Selection from crystals that contain sulfur for a given minimum direct gap

Goal: among 11 crystals that contain sulfur, one with a minimum direct gap of 1.010 eV, within 0.050 eV. Candidates run one by one with revPBE in GPAW 26.7.0. Geometries come from an earlier relaxation with PBE.

Each candidate with its known mean atomic mass:

```
candidate,mean atomic mass (u)
Y2Se2S (P-6m2),73.56
CsLiSO (P3m1),46.98
GaHgS2Cl (P2/m),73.98
Mg3Cd3Se5S (P3m1),69.76
Cu2BiSbS4 (P2_1/m),73.26
RbLiSO (P3m1),35.12
PtTeS (F-43m),118.25
Zn2Be2SeS3 (P3m1),40.49
Pb2SeS (Pmm2),131.36
LaYTa2S8 (Cm),70.52
Mg3Zn2CdS6 (P3m1),42.37
```

In earlier results for crystals that contain sulfur, the minimum direct gap is mostly smaller when the mean atomic mass is higher. This is used to pick candidates.

The first candidate, CsLiSO, gives 1.128 eV. To bring the result down, Mg3Cd3Se5S was tried, having a higher mean atomic mass of 69.76 u. It gives 1.217 eV. Against the rule of thumb, Mg3Cd3Se5S lies further from the target. Mean atomic mass is not the whole story. Continuing. To bring the result down, GaHgS2Cl was tried, having a higher mean atomic mass of 73.98 u. It gives 1.043 eV. 1.043 eV for GaHgS2Cl meets the target of 1.010 eV, after three runs.